Among 12 crystals that contain germanium, one with a band gap of 3.155 eV, within 0.200 eV, is sought. Calculations use RPBE in SIESTA, one candidate per run. Structures: relaxed in advance with LDA, not with the method used for these values. The mean atomic mass of each candidate is already known and is listed below.

| candidate | mean atomic mass (u) |
|---|---|
| Ge3SnO8 (C2/m) | 38.7 |
| Ge3N4 (P6_3/m) | 39.1 |
| CoNiGe2 (Pmc2_1) | 65.7 |
| Ge2N2O (Cmc2_1) | 37.9 |
| NiPdGe2 (Pmc2_1) | 77.6 |
| Si5GeN8 (Pm) | 23.2 |
| Si3GeN4O2 (P1) | 24.5 |
| SiGe3N4O2 (P1) | 33.4 |
| Ti3Pd3Si2Ge (P-62m) | 65.7 |
| Si2GeO6 (C222) | 25.0 |
| NiRuGe2 (Pmc2_1) | 76.3 |
| Ni2SiGe (P2_1) | 54.5 |

Guide for crystals that contain germanium: a higher mean atomic mass mostly means a smaller band gap, according to earlier results.

The first candidate is Ni2SiGe, with a band gap of 0.000 eV.

The last value is too low. Moving to a lower mean atomic mass, the next candidate is Si5GeN8, with 23.2 u. It gives 4.186 eV.

Joining the last two results by a straight line gives a mean atomic mass of roughly 30.9 u for the target. The closest candidate left is SiGe3N4O2, with 33.4 u. It gives 3.689 eV.

A straight line through the last two results places the target at a mean atomic mass of about 44.4 u. Of the remaining candidates, Ge3N4 is nearest, at 39.1 u, and gives 2.407 eV.

From a straight line through the two latest results, the target corresponds to a mean atomic mass of about 35.8 u. The next candidate is Ge2N2O, at 37.9 u, with a result of 3.193 eV.

This crystal is the one sought. The search is complete.